Finding the pressure that gives K2S (antifluorite) a chosen lattice parameter a

Using Quantum ESPRESSO with PBEsol, runs at several values of the pressure are made until the lattice parameter a of K2S (antifluorite) is within 0.02 Å of 7.16 Å. Runs are available only at the following settings: 0, 1.5, 3 and 6 GPa.

Starting at 0 GPa, the calculation gives 7.31 Å. The value so far is too high. Since pressure usually shortens the lattice parameters, the next setting to try is 3 GPa, and it gives 7.04 Å.

The last two runs, joined by a straight line, give an estimate of about 1.7 GPa. The next run therefore goes to 1.5 GPa, the nearest available setting, giving 7.16 Å. That is within the tolerance, so the search ends here.